Which of the crystals of space group Cmm2 has the Young's modulus we want?

Calculations with PBE in VASP 6.6.1 are made one candidate at a time, to find which of 12 crystals of space group Cmm2 has a Young's modulus of 278.1 GPa, within 10.0 GPa. Previous calculations supply the mean nearest-neighbour distance for all of the candidates, collected here.

| candidate | mean nearest-neighbour distance (Å) |
|---|---|
| Ga2In2SbP3 | 2.50 |
| NbW2Mo3 | 2.74 |
| Ga2In2AsP3 | 2.47 |
| SrZrAg2S4 | 2.58 |
| SiGe2SnO8 | 1.87 |
| Mg3CdTe2Se2 | 2.68 |
| Na3LiBr2Cl2 | 2.58 |
| Zn3CdTe2Se2 | 2.58 |
| CdHg3Te2Se2 | 2.76 |
| BaZrAg2Te4 | 2.85 |
| Mg2ZnCdTe2Se2 | 2.61 |
| SrZrAg2Se4 | 2.69 |

A useful pattern holds for crystals of space group Cmm2 in earlier results: a larger mean nearest-neighbour distance mostly comes with a lower Young's modulus.

1. First up is SrZrAg2S4, with a result of 50.7 GPa.
2. Since the value is below the target, SiGe2SnO8 follows, its mean nearest-neighbour distance of 1.87 Å being smaller. It returns 306.4 GPa.
3. Since the value is above the target, Ga2In2AsP3 follows, its mean nearest-neighbour distance of 2.47 Å being larger. It returns 93.1 GPa.

In the end, no crystal turned up. Between 1.87 Å and 2.47 Å is where the mean nearest-neighbour distance of the sought crystal ought to fall, according to both the rule behind the search and the values obtained so far, but every candidate not yet tried lies outside that band. The best near miss was SiGe2SnO8, at 306.4 GPa.